Finding a crystal with a chosen elastic constant C11 among crystals that contain vanadium

To find which of 10 crystals that contain vanadium has an elastic constant C11 of 64.2 GPa within 10.0 GPa, candidates are calculated one at a time with PET-OMat-S in UPET 0.3.1.

The following values of volume per atom come from earlier calculations on the candidates.

```
candidate,volume per atom (Å³)
CsV2P2 (I4/mmm),23.75
VAlC2 (P6_3mc),11.82
V6AlSiC4 (P-6m2),10.83
VCrMo4N6 (P3m1),9.57
V3Pd (Cu3Au type),14.02
V2NiPtSi2 (R3m),15.03
HfVN2 (P4/mmm),10.52
TiV2MoN4 (P3m1),9.27
ZrHfVN3 (P3m1),10.96
GdV2Ge2 (I4/mmm),17.70
```

In earlier results for crystals that contain vanadium, volume per atom and elastic constant C11 have mostly moved in opposite directions, a larger volume per atom going with a lower elastic constant C11. This helps decide which candidate to try. The calculation for HfVN2, the first candidate, gives 409.8 GPa. That is too high, so a crystal with a larger volume per atom comes next: GdV2Ge2, whose volume per atom is 17.70 Å³. It gives 133.3 GPa. Since the value is too high, the search turns to a larger volume per atom, choosing CsV2P2 (23.75 Å³). It gives 63.6 GPa. This is the crystal the search was looking for, found after three runs.